**A search of crystals that contain antimony for a given effective electron mass**

Among 8 crystals that contain antimony, which has an effective electron mass of 0.45 mₑ, within 0.02 mₑ? We calculate the effective electron mass for one candidate after another with PBEsol in GPAW 26.7.0. From earlier calculations, the candidates have the following minimum direct gap:

| candidate | structure | minimum direct gap (eV) |
|---|---|---|
| KZnSb | P-6m2 | 0.649 |
| NaSbS3 | R3c | 0.378 |
| Ba4Y2ScSbSe10 | Cm | 1.149 |
| Na2BiSbO6 | R3 | 0.787 |
| AlSbP2 | Cm | 0.622 |
| Cs2NaSbCl6 | Fm-3m | 3.155 |
| TaSbO5 | Pmc2_1 | 2.163 |
| NaSbF6 | Fm-3m | 5.242 |

Among crystals that contain antimony, a larger minimum direct gap mostly goes with a larger effective electron mass, according to earlier results. The search uses this rule.

1. The first candidate is NaSbF6. Its effective electron mass comes out as 0.88 mₑ.
2. The result exceeds the target. We therefore choose TaSbO5, whose minimum direct gap is smaller (2.163 eV), and obtain 0.48 mₑ.
3. This result is too high. A crystal with a smaller minimum direct gap is tried next. That is Ba4Y2ScSbSe10, with a minimum direct gap of 1.149 eV. It gives 0.45 mₑ.

The condition is satisfied, and the search is complete after three runs.